**Adjusting strain along [010] under uniaxial stress to reach a target density for Sc6InN7 (Immm)**

To identify the strain along [010] under uniaxial stress giving a density of 5.040 g/cm³ (tolerance 0.006 g/cm³) for Sc6InN7 (Immm), we performed PET-MAD-S 1.6 calculations in UPET at several settings. Runs are available at -4.5, -3, -1.5 and 0 % and at no other settings.

At 0 %, the calculated value is 4.994 g/cm³.

Given that stretching a crystal usually lowers its density, and that the value found so far is too low, the search continues at -3 %. The result there is 5.079 g/cm³.

A linear estimate based on the last two points places the target near -1.6 %. We therefore ran at -1.5 %, the closest setting available, and obtained 5.038 g/cm³.

This lies within the tolerance, and the search ends here.